For Nb4W3Mo (Pm), the biaxial strain in the (001) plane is varied until the mean nearest-neighbour distance equals 2.75 Å within 0.01 Å. All runs use PBE in GPAW. No settings other than -4.5, -3, -1.5 and 0 % are available for runs.

The search begins at 0 %, which gives 2.77 Å.

So far the result is too high. It is known that stretching a crystal usually moves its atoms apart. The next setting was therefore -3 %, which gave 2.72 Å.

The last two runs, joined by a straight line, point to about -1.2 %. At -1.5 %, the nearest available, 2.75 Å is obtained.

The target is reached within the tolerance, and the search is stopped.